The goal is an electron affinity of 3.499 eV, within 0.040 eV. The candidates are 10 films that contain aluminium. We calculate them one after the other with HSE06@PBE, using GPAW. The crystal structures were relaxed beforehand with another method, PBEsol.

Earlier calculations provide one more number per candidate, the band gap. See the table.

```
candidate	crystal structure	film	band gap (eV)
GaAlP2(010)	Pmc2_1	13.3 Å	2.38
AlGaSbP(11-20)	–	8 Å, Sb at the surface	0.66
AlGa3SbAs3(010)	Cm	4.1 Å	2.13
AlN(11-20)	P6_3/mmc	6.6 Å	3.22
AlB3N4(11-20)	P3m1	4.0 Å	3.01
Al2GaInP4(010)	Cm	9.8 Å	1.71
Al5As4P(100)	I-4	17.8 Å	0.79
AlGa2P3(100)	I-4m2	3.9 Å	2.81
Al2O3(11-20)	R3m	7.5 Å	4.97
InAlN2(110)	I-42d	5.0 Å	1.76
```

This rule holds for films that contain aluminium in earlier results: if the band gap is larger, the electron affinity is mostly smaller. It guides the search.

The first candidate is AlN(11-20). The calculation gives 2.499 eV. This falls short. We try Al5As4P(100), with a smaller band gap of 0.79 eV. It gives 4.190 eV. A straight line through the last two results puts the target at a band gap of about 1.78 eV. Of the crystals left, InAlN2(110) comes nearest, with 1.76 eV. It gives 4.135 eV. The result is too high. Next comes a crystal with a larger band gap. We take AlB3N4(11-20) (3.01 eV) and get 3.120 eV. A straight line through the last two results reaches the target at a band gap of about 2.54 eV. The nearest remaining candidate is GaAlP2(010), with 2.38 eV. We get 3.502 eV. GaAlP2(010) gives 3.502 eV. This meets the target of 3.499 eV. It took five runs.